## What biaxial strain in the (110) plane gives GaSb (zinc blende) the volume per atom we are after

The question was at which biaxial strain in the (110) plane the volume per atom of GaSb (zinc blende) reaches 28.81 Å³, to within 0.05 Å³. I've tried to answer it with PBEsol calculations in Quantum ESPRESSO. The set-up only allows runs at -0.75, 0, +0.75 and +1.5 %, so I can't check any intermediate values.

The first run, at 0 %, gave 28.49 Å³. Because stretching a crystal usually gives it more volume, a value that is too low tells you which side of the range to search. I therefore went to +1.5 % and got 29.07 Å³. Drawing a straight line through the last two results gives about +0.83 % for the target. The closest setting I could use was +0.75 %, and there the result was 28.80 Å³. That falls within the tolerance, so no further runs were needed.